We set out to find which shear strain between [010] and [001] gives Al3Ga2InAs6 (Pm) a band gap of 0.83 eV, within 0.01 eV, by calculating with PBE+D3 in SIESTA. The structures used here come from an earlier relaxation with PBEsol, a different method from the one used for the values. Any answer has to come from a short list, since runs are available at 0, +1.5, +3 and +4.5 % and nowhere in between.

We begin at +1.5 %, which yields 0.91 eV. Too high, then. Since one result says nothing about the direction of change, a further run follows at 0 %, producing 0.92 eV. That was the wrong direction, so the next run is on the other side, at +4.5 %, and gives 0.83 eV. Close enough to the target of 0.83 eV, that result ends the search.